The aim is a strain normal to the plane of −0.9 % for TeO3 (R-3c), within 0.1 %, by changing the biaxial strain in the (10-10) plane. Each setting was calculated with PET-MAD-S 1.6, using UPET 0.3.1. Since the calculations can only be done at -1.6, -0.8, +0.8 and +1.6 %, the question really comes down to which of these settings gets closest.

I started at +0.8 %, which gives −0.5 %. The current result is too high, and a crystal that is stretched in a plane usually gets thinner across it. Putting those two together, the next setting to try was +1.6 %. It gave −0.9 %. That is within the tolerance, so the search stops here.